Target uniaxial stress of SrMnSbF (P4/nmm) and the strain along [001] under uniaxial stress that yields it

This section determines the strain along [001] under uniaxial stress that gives SrMnSbF (P4/nmm) a uniaxial stress of −0.613 GPa, within 0.100 GPa, from PBEsol calculations in VASP. The available settings are limited to -3, -1.5, +1.5 and +3 %.

At +1.5 %, the first calculation yields 0.561 GPa.

The current value is too high. Since more stretching needs more tensile stress, the next run uses −3 % and gives −1.121 GPa.

From a straight line through the two most recent runs, the target lies at roughly −1.6 %. At −1.5 %, the closest available setting, we find −0.572 GPa.

This value is within the tolerance, which ends the search.